For Si11Ge3 (R3m), a mean nearest-neighbour distance of 2.377 Å is targeted, with a tolerance of 0.001 Å. The strain along [0001] under uniaxial stress is varied, and each setting is calculated with revTPSS in VASP 6.6.1. Each calculation must use one of the settings -1, -0.5, 0, +0.5 and +1 %. Settings outside this list are not available.

The search begins at 0 %, which gives 2.366 Å. The last result was too low. The correction follows from the fact that stretching a crystal usually moves its atoms apart. The next run was made at +0.5 %. This gave 2.372 Å. A straight line through the last two runs reaches the target at about +0.92 %. The nearest available setting is +1 %, which gives 2.377 Å. With this result, the target of 2.377 Å is met within the tolerance. The search is complete.